The aim is to locate the share of Si replaced by C for which the density of Si (diamond) comes to 3.0 g/cm³ within 0.1 g/cm³, using LDA in ABINIT. We can run the calculation at 0, 37.5, 62.5, 87.5 and 100 % and at no other setting.

Starting at 0 %, the calculation yields 2.4 g/cm³. The first run used the setting at the very end of the range, and its result was too low, so the search continued with the settings on the only side left, beginning with 37.5 %. It gave 3.0 g/cm³. That is within the tolerance of the target, so the search stops here.